The aim was to find, among 12 crystals of space group P3m1 that contain sulfur, a crystal whose density equals 3.824 g/cm³ to within 0.200 g/cm³. Each candidate was calculated in turn using MACE-MPA-0+D3(BJ) in MACE 0.3.16. Below, the candidates are listed together with their previously known mean atomic mass.

| candidate | mean atomic mass (u) |
|---|---|
| Ga3InS4 | 56.53 |
| ScGaS3 | 42.17 |
| Mo4Se5S3 | 72.90 |
| WSeS | 98.29 |
| WMoSe3S | 91.46 |
| In2SeS | 85.17 |
| Cd4Pb2SeS5 | 91.94 |
| AlGa3SeS3 | 51.41 |
| Sn4TeS7 | 68.91 |
| Ga2Tl2Se3S | 102.15 |
| In2Se2S | 83.93 |
| TiPtS4 | 61.86 |

Among crystals of space group P3m1 that contain sulfur, earlier results show that a higher mean atomic mass generally goes with a higher density. This trend guided the choice of candidates. The initial candidate was ScGaS3, whose density came out at 3.336 g/cm³. The result lies below the target. The next candidate, AlGa3SeS3, has a higher mean atomic mass (51.41 u) and gave 3.740 g/cm³. This crystal thus satisfies the target of 3.824 g/cm³ and concludes the search.